### Setting the biaxial strain in the (10-10) plane to get the target in-plane stress for SnS2 (CdI2 type)

The question was what biaxial strain in the (10-10) plane brings the in-plane stress of SnS2 (CdI2 type) to -0.7 GPa, give or take 0.1 GPa. I searched for the answer with rVV10 in VASP. The settings available to me are -1.6, -0.8, +0.8 and +1.6 %, and nothing in between.

My first run, at +1.6 %, gave 1.2 GPa.

The value so far was too high. Since more stretching needs more tensile stress, I knew which side to go to, and the next run at -0.8 % gave -0.7 GPa.

That falls within the tolerance, so I did not need further runs. It took two runs in all.